# What biaxial strain in the (0001) plane brings Zn2TeS (P3m1) to the wanted phonon-limited electron mobility at 300 K in the strained plane

The task is to find the biaxial strain in the (0001) plane at which Zn2TeS (P3m1) has a phonon-limited electron mobility at 300 K in the strained plane of 346 cm²/(V s), to within 4 cm²/(V s). The phonon-limited electron mobility at 300 K in the strained plane is calculated with PBEsol in Quantum ESPRESSO 7.5. The mobility also draws on other calculations: HSE06 bands from VASP, and GGA electron–phonon couplings from Quantum ESPRESSO. Keep in mind that the crystal can be computed at 0, +1, +2 and +3 % only.

At 0 %, the first calculation gives 422 cm²/(V s). Next comes +1 %, which gives 403 cm²/(V s). It is chosen because the first run, made at the extreme setting, gave a value that was too high, so only settings on the opposite side are left to try.

The direction was right, the step too short. A run at +2 %, further in the same direction, gives 376 cm²/(V s). A linear estimate based on the last two runs gives about +3.1 %. Running at the nearest setting, +3 %, yields 346 cm²/(V s). This meets the target of 346 cm²/(V s) within the tolerance, and the search ends.